Which pressure gives AlBN2 (P-6m2) a band gap of 2.172 eV, within 0.010 eV? We address this with PBE+D3 calculations in GPAW. Calculations are available only at 0, 0.5, 1, 1.5 and 2 GPa.

The initial setting is 0 GPa. It yields 2.338 eV. The first run used a setting at one end of the range and gave a value that is too high. Only settings on one side remain. The next run therefore uses 1 GPa, which gives 2.219 eV. The last two runs define a straight line. This line meets the target at about 1.39 GPa. We use 1.5 GPa, the nearest available setting, and obtain 2.170 eV. With this result inside the tolerance, the search stops.